This entry records a search for the biaxial strain in the (0001) plane that brings the density of NbTeSe (P3m1) to 7.068 g/cm³, with a tolerance of 0.010 g/cm³. Each run uses PBE+D3(BJ) in GPAW. Runs can be carried out at 0, +0.75, +1.5 and +2.25 %, and nowhere in between.

At +0.75 %, the first calculation gives 7.224 g/cm³. At this stage the result is too high. It is known that stretching a crystal usually lowers its density, so the search moved to +1.5 %, which gave 7.141 g/cm³. On a linear estimate from the two latest runs, the target lies near +2.16 %. The nearest setting is +2.25 %, giving 7.064 g/cm³. This meets the target within the tolerance, so the search is complete after three runs.